We searched for the shear strain between [110] and [001] that brought the mean nearest-neighbour distance of Ta3Mo3N4 (P4mm) to 2.1749 Å, within 0.0008 Å, using PBE calculations performed with VASP 6.6.1. The grid of settings comprised 0, +2.25, +4.5 and +6.75 % only.

The first run, at 0 %, gave 2.1790 Å.

Since the result from the extreme setting used first was too high, all remaining candidates lay on one side of it. The run with +2.25 % followed and yielded 2.1744 Å. The run at +2.25 % gave 2.1744 Å, which met the target of 2.1749 Å.